Which of 16 crystals of three elements has an effective hole mass of 3.84 mₑ, within 0.10 mₑ? The effective hole mass is calculated for one candidate at a time with r2SCAN in VASP 6.6.1. For each candidate, the band gap is already known from earlier calculations. The values follow.

| candidate | band gap (eV) |
|---|---|
| Tl3SbBr6 (Fm-3m) | 1.09 |
| BaMnO3 (R3m) | 2.22 |
| Mg4Te3Se (P-43m) | 2.72 |
| CsLuSe2 (R-3m) | 2.17 |
| Al2TeC (I-42d) | 1.07 |
| MgSnO3 (R-3) | 3.50 |
| Tl2CO3 (C2/m) | 2.85 |
| K4PbTe3 (I4/mcm) | 1.38 |
| ZnBe2F6 (C222) | 6.65 |
| K4I3Cl (Pm-3m) | 4.74 |
| HfSnC2 (P-4m2) | 0.95 |
| TaInPt (half-Heusler) | 1.23 |
| Si3SnC4 (Amm2) | 1.14 |
| PbAs2O6 (P-31m) | 2.95 |
| HfTi7O16 (P1) | 2.80 |
| In4AsP3 (Pmm2) | 0.75 |

Earlier results on crystals of three elements give a trend. Where the band gap is larger, the effective hole mass is mostly larger. The choice of candidate follows it. HfTi7O16 goes first and gives 1.59 mₑ. The result is below the target, so a crystal with a larger band gap comes next. This is ZnBe2F6, with 6.65 eV. Its result is 3.82 mₑ. This is the crystal that was sought. The search ends.